Search among crystals of three elements for a crystal with a given minimum direct gap

Which of 11 crystals of three elements has a minimum direct gap of 7.027 eV, within 0.300 eV? I calculate the minimum direct gap candidate by candidate with r2SCAN+rVV10+SOC in the unnamed plane-wave code.

Known values of the formation energy, from earlier calculations, for each candidate:

| candidate | formation energy (eV/atom) |
|---|---|
| CsAsF6 (R-3) | -2.709 |
| RbAsF6 (R-3) | -2.697 |
| Ga3InTe4 (P3m1) | -0.397 |
| CaZrF6 (Fm-3m) | -4.116 |
| Cd2TeSe (R3m) | -0.593 |
| Ga3InSe4 (P3m1) | -0.651 |
| Cd2TeSe (P3m1) | -0.592 |
| Ga3InS4 (P3m1) | -0.787 |
| ScInS2 (P6_3/mmc) | -1.585 |
| Cd3Te2Se (I-4m2) | -0.565 |
| CaSiF6 (Fm-3m) | -3.788 |

In earlier results for crystals of three elements, the ones with a higher formation energy have mostly shown a smaller minimum direct gap. This guides which candidate I try next.

My first calculation is for Cd2TeSe (P3m1). It gives 0.393 eV.

Too low. The next candidate has a lower formation energy: CaSiF6 (-3.788 eV/atom). The result is 8.202 eV.

With the result above the target, I go to a higher formation energy and calculate CsAsF6 (-2.709 eV/atom). It gives 6.862 eV.

With this crystal the target is met, and I end the search after three runs.